We want to find the biaxial strain in the (0001) plane at which NaCoO2 (R-3m) has a volume per atom of 9.01 Å³, within 0.01 Å³. The runs are done with LDA in CP2K. Keep in mind that calculations are available only at -0.5, 0, +0.5 and +1 %, so the answer has to be one of these settings.

The calculation at 0 % comes out at 8.89 Å³. So far the result is too low. Recall that stretching a crystal usually gives it more volume. Following that, we try +1 % next and obtain 9.01 Å³. That is within the tolerance, which ends the search after two runs.